Among 9 films with (010) faces, a crystal with an ionisation energy of 3.5 eV, within 0.1 eV, is sought. Candidates are calculated one after the other with r2SCAN+D3(BJ) in the unnamed plane-wave code. The following table lists the band gap of the candidates, taken from earlier calculations.

| candidate | crystal structure | film | band gap (eV) |
|---|---|---|---|
| Ba3MoO6(010) | C2/m | 6.0 Å | 2.9 |
| Ga3Sb2P(010) | Imm2 | 18.7 Å | 0.5 |
| Sc4AlGaN6(010) | C2/m | 9.2 Å | 1.3 |
| Lu3InN4(010) | C2/m | 5.0 Å | 0.1 |
| Si2N2O(010) | – | 8 Å, N at the surface | 3.6 |
| Nb2O5(010) | Pmmn | 19.3 Å | 1.6 |
| GaIn2AsP2(010) | Cc | 12.3 Å | 1.4 |
| YGaIn2N4(010) | Cm | 7.1 Å | 1.2 |
| KNa2Cl3(010) | Immm | 14.8 Å | 5.8 |

Earlier results for films with (010) faces show that those with a larger band gap mostly have a higher ionisation energy. This trend is used to guide the choice of candidates. A first calculation was made for Si2N2O(010), giving 6.8 eV. That is too high, so the next candidate should have a smaller band gap: Lu3InN4(010), with a band gap of 0.1 eV. It gives 3.4 eV. Since this crystal meets the target, it is taken as the result of the search, which required two runs.